## Finding the biaxial strain in the (001) plane that gives Ti2NbN3 (Immm) the right density

The question is which biaxial strain in the (001) plane gives Ti2NbN3 (Immm) a density of 6.445 g/cm³, within a tolerance of 0.009 g/cm³. Each step is a calculation with PBEsol, carried out in GPAW. Runs are available at 0, +0.75, +1.5 and +2.25 % and at no other settings.

The search begins at +2.25 %, where the result is 6.381 g/cm³.

So far the result is too low. Physics offers a guide here: stretching a crystal usually lowers its density. Following that hint, the next run uses +1.5 % and yields 6.444 g/cm³. This is within the tolerance of the target value, so no further runs are needed.